# Target density of NaCl (rock salt): scan over share of Cl replaced by I

We searched for the share of Cl replaced by I that brought the density of NaCl (rock salt) to 3.12 g/cm³, within 0.08 g/cm³, using PET-OMAD-S calculations in UPET 0.3.1. The available settings were 0, 25, 50, 75 and 100 %, and no runs were made at other values.

The search began with a run at 0 % and a result of 2.20 g/cm³. The opening run sat at one end of the range of settings, and its result was too low. That left settings on one side only, and the run at 25 % that followed gave 2.67 g/cm³. From the last two runs, a linear estimate placed the target near 49 %. We used the closest available setting, 50 %, and obtained 3.08 g/cm³. This was within the tolerance, and the search ended there.